## Data on sheets that contain germanium: selection by band gap

Sought: a crystal among 10 sheets that contain germanium whose band gap is 1.81 eV, within 0.05 eV. The band gap is obtained with revTPSS in VASP, for one candidate at a time. Earlier calculations provide the mean nearest-neighbour distance of every candidate. The values are shown below.

\begin{tabular}{lr}
\hline
candidate & mean nearest-neighbour distance (Å) \\
\hline
Ge2Bi2S5 & 2.720 \\
GeSb2Te4 & 2.960 \\
GeSe2 & 2.560 \\
Ge2Bi2Se5 & 2.829 \\
Si2GeP3 & 2.279 \\
SiGe5P6 & 2.330 \\
Ge2Bi2Te5 & 3.007 \\
Si5GeP6 & 2.273 \\
GeBi2Te4 & 3.021 \\
GeP & 2.352 \\
\hline
\end{tabular}

Among sheets that contain germanium, a larger mean nearest-neighbour distance has mostly been found together with a smaller band gap in earlier results, and the selection was guided accordingly. The calculation for the first candidate, SiGe5P6, yields 1.64 eV. The last value lies below the target. Moving to a smaller mean nearest-neighbour distance, Si5GeP6 (2.273 Å) is calculated, and 1.83 eV is obtained. The target 1.81 eV is thereby met, so this crystal was taken as the one looked for.